Task: among 11 crystals of three elements, find one with an effective hole mass of 0.49 mₑ to within 0.08 mₑ. Candidates are calculated one after another with PBEsol in the unnamed code.

Below is the minimum direct gap per candidate, as found in earlier calculations.

```
candidate          minimum direct gap (eV)
CdPbTe2 (Pmc2_1)                     1.347
Ba2Nb2O7 (C2/m)                      4.379
Al2In3P5 (Imm2)                      1.418
Ge2SnC3 (Imm2)                       1.553
Zn5Te4Se (R3m)                       0.680
Na3VTe4 (P-43m)                      1.145
Lu4Y2O9 (R3)                         4.069
In2Pb3O6 (I4/mmm)                    1.216
Al6SbAs5 (P3m1)                      0.752
RuTeSe (Pmn2_1)                      1.117
Ba3Lu2O6 (I4/mmm)                    2.547
```

Earlier work on crystals of three elements suggests a rule of thumb: where the minimum direct gap is larger, the effective hole mass is mostly larger too. We follow it here.

Starting with Ba3Lu2O6: 1.70 mₑ.

Too high, so we chose Al6SbAs5, with a smaller minimum direct gap of 0.752 eV. It gives 0.28 mₑ.

The linear estimate points to a minimum direct gap of about 1.017 eV. Closest among the rest is RuTeSe, with 1.117 eV. Result: 0.50 mₑ.

So this crystal is the one the search was after. Done after three runs.